### Searching point defects in crystals that contain silicon for a target maximum gap near the Fermi level

This search targets a maximum gap near the Fermi level of 4.82 eV (within 0.20 eV) among 13 point defects in crystals that contain silicon. I calculate candidates one by one with PBE in VASP. For each candidate, earlier calculations provide the distance to the site's neighbours, which I list below.

```
candidate   crystal structure                      defect  mean distance to neighbours (Å)
Si2Ge                      Cm  As-doped, cell of 36 atoms                           2.4560
Ti5SiN8                   I-4  Sb-doped, cell of 28 atoms                           2.0628
SiCO4                  C222_1                     6.25% N                           1.4189
RuSi                    P2_13  Ge-doped, cell of 32 atoms                           2.7570
TiSiO4                   Pnc2   V-doped, cell of 24 atoms                           1.9431
Si2Ge3SnN8                 Pm                     12.5% C                           1.9719
TiSi4C5                   R3m   P-doped, cell of 40 atoms                           2.1790
Zr2HfSiO8                Cmmm   V-doped, cell of 48 atoms                           2.0010
SiSnC2                 P6_3mc   N-doped, cell of 32 atoms                           2.1079
SiGeO4                 C222_1   N-doped, cell of 24 atoms                           1.7804
Si3GeC4                 P-43m  In-doped, cell of 32 atoms                           2.1516
SiGe3O8                  C2/m                    11.1% Ga                           1.9714
Si2GeO6                    C2                    12.5% Al                           1.7494
```

Earlier results for point defects in crystals that contain silicon show that those with a larger distance to the site's neighbours mostly have a smaller maximum gap near the Fermi level. I use this trend to guide the choice of the next candidate.

1. For the first candidate, Sb-doped Ti5SiN8, the calculation gives 1.15 eV.
2. The value lies below the target, so I select SiCO4 with 6.25% N, with a smaller distance to the site's neighbours of 1.4189 Å. I find 4.82 eV.

I therefore take this crystal as the one I was looking for, since its result meets the target within the tolerance. In total I made two runs.